At which strain along [1-100] under uniaxial stress does the transverse strain of ZrHfCN (P3m1) reach −0.5 %, within 0.1 %? I ran optB88-vdW calculations in CP2K 2026.2 to find out. For this check, the available settings are -2.4, -1.2, +1.2 and +2.4 %, so the answer has to come from one of those.

The first calculation, at −1.2 %, gives 0.3 %.

A crystal that is stretched in one direction usually shrinks across it. Given that the value is too high, +2.4 % is the sensible next setting, and it gives −0.5 %. That is within the tolerance, so the search stops here.